This entry determines, by calculations with SevenNet-l3i5+D3(BJ) in SevenNet 0.13.0, the biaxial strain in the (111) plane that brings the mean nearest-neighbour distance of Si3N4 (I-43d) to 1.748 Å within 0.001 Å. Runs can be performed only at -1, -0.5, 0, +0.5 and +1 %.

The search begins at 0 %, which gives 1.746 Å. The value so far is too low. Since stretching a crystal usually moves its atoms apart, the next setting is +1 %, which gives 1.751 Å.

From the last two runs, a linear estimate puts the target at about +0.40 %. At +0.5 %, the nearest setting to this, the result is 1.748 Å. That result lies within the tolerance, and the search is complete.